Which of 10 crystals that contain phosphorus has a shear modulus of 30 GPa, within 2 GPa? The shear modulus is calculated for one candidate at a time with PET-OMAD-S in UPET.

The volume per atom of each candidate is known from previous calculations:

```
candidate          volume per atom (Å³)
InB4P5 (Cm)                        13.6
AlGa4As3P2 (Cm)                    21.7
Ca2PI (R-3m)                       28.5
Al4Sb3P (Amm2)                     26.7
Al2In2Sb3P (P3m1)                  29.4
AlB2AsP2 (P3m1)                    15.0
GaInP2 (P-4m2)                     22.7
NaPF6 (Fm-3m)                      15.2
LiNi2P2 (I4/mmm)                   12.6
SrRu2P2 (I4/mmm)                   17.7
```

In earlier results for crystals that contain phosphorus, the shear modulus is mostly lower when the volume per atom is larger. This is used to choose the next candidate.

1. The search starts with Al2In2Sb3P, which gives 25 GPa.
2. The value is below the target, so Ca2PI comes next. Its volume per atom, 28.5 Å³, is smaller, and its result is 21 GPa.
3. With Ca2PI, the result went the wrong way, so the volume per atom is not all that counts. The search goes on from here. Since the value is below the target, a candidate with a smaller volume per atom follows: Al4Sb3P, at 26.7 Å³. Result: 29 GPa.

This crystal meets the criterion, so no further candidates are checked.